# A crystal with a given band gap among crystals of space group R-3m that contain selenium

Which of 8 crystals of space group R-3m that contain selenium has a band gap of 2.82 eV, within 0.10 eV? The band gap is calculated one candidate at a time with HSE06 in VASP 6.6.1. The crystal structures were relaxed beforehand with PBE.

The candidates and their known mean atomic mass are listed here.

| candidate | mean atomic mass (u) |
|---|---|
| Pb4SeS3 | 125.5 |
| NaYSe2 | 67.5 |
| CdPbSe2 | 119.4 |
| NaYbSe2 | 88.5 |
| AgBiSe2 | 118.7 |
| Hg2SeS | 128.1 |
| SnPbSe2 | 121.0 |
| Pb4Te3Se | 161.3 |

Among crystals of space group R-3m that contain selenium, earlier results link a higher mean atomic mass to a smaller band gap in most cases. We use this to choose. A first calculation on Hg2SeS gives 0.00 eV. To bring the value up, a crystal with a lower mean atomic mass is chosen. This is NaYSe2 (67.5 u), which gives 2.79 eV. That is within the tolerance, so this crystal is the one sought. The search took two runs.